Problem: find a crystal among 11 point defects in crystals that contain aluminium with a substitution energy of 2.663 eV, within 0.100 eV. Method: calculate the substitution energy with r2SCAN in the unnamed plane-wave code, candidate by candidate. From earlier calculations we know the distance to the site's neighbours of each candidate. These values are collected below.

| candidate | crystal structure | defect | mean distance to neighbours (Å) |
|---|---|---|---|
| Sc9Al3O2 | P-3m1 | Zn-doped, cell of 28 atoms | 3.10 |
| AlP | NiAs type | Si-doped, cell of 48 atoms | 2.57 |
| TaAlCo2 | Heusler | Hg-doped, cell of 32 atoms | 2.66 |
| AlGaInBSb4 | Cm | Pb-doped, cell of 32 atoms | 2.91 |
| Al2Pt | antifluorite | Mn-doped, cell of 24 atoms | 2.57 |
| Al3GaIn2N6 | P3m1 | P-doped, cell of 36 atoms | 2.27 |
| Ti3AlC | Pm-3m | Nb-doped, cell of 40 atoms | 2.16 |
| AlGa3As2P2 | Cm | Zn-doped, cell of 32 atoms | 2.38 |
| Nb2AlC | P6_3/mmc | Pb-doped, cell of 32 atoms | 3.03 |
| AlGaB4N6 | Cm | Pb-doped, cell of 72 atoms | 2.10 |
| AlAu4 | R-3m | In-doped, cell of 35 atoms | 2.94 |

Earlier results for point defects in crystals that contain aluminium show that those with a larger distance to the site's neighbours mostly have a lower substitution energy. This guides the choice.

We begin with Zn-doped AlGa3As2P2. Its substitution energy comes out as 1.343 eV. This is too low, so the next candidate should have a smaller distance to the site's neighbours: P-doped Al3GaIn2N6, with 2.27 Å. It gives 2.701 eV. Its value matches the target of 2.663 eV within the tolerance, and the search stops after two runs.